Finding the pressure that gives Nb2VSi5Ge (I4mm) the wanted lattice parameter a

We want the pressure at which Nb2VSi5Ge (I4mm) has a lattice parameter a of 3.259 Å, within 0.003 Å. The calculations for this are done with PET-OMat-S in UPET. The available settings are 0, 3, 6 and 9 GPa, and runs can only be done at these values.

The first run, at 9 GPa, gives 3.199 Å. So far the value is too low. Here some physics helps: pressure usually shortens the lattice parameters. Following that, we try 6 GPa and get 3.217 Å.

With a straight line through the two latest results, we expect the target near −1.0 GPa. The nearest setting we have is 0 GPa, and there we get 3.259 Å. This result is within the tolerance, and we are done after three runs.